## Finding the pressure that gives ZnGeB4 (Pmmm) the wanted lattice parameter a

For ZnGeB4 (Pmmm), the task is to tune the pressure until the lattice parameter a is 2.985 Å to within 0.002 Å. The calculations were done with LDA in CP2K. The calculations can only be done at 0, 3, 6 and 9 GPa. Any answer has to come from that set.

I started at 0 GPa and got 3.018 Å. As the value is too high and pressure usually shortens the lattice parameters, the search shifts to 3 GPa. That run gave 3.007 Å. The linear estimate from the last two runs is about 9.0 GPa. I used the nearest available setting, 9 GPa, and got 2.985 Å. Good enough, as it's inside the tolerance, and the search ends there.

All of the runs mentioned so far are collected here, oldest first:

```
pressure (GPa)  a (Å)
0               3.018
3               3.007
9               2.985
```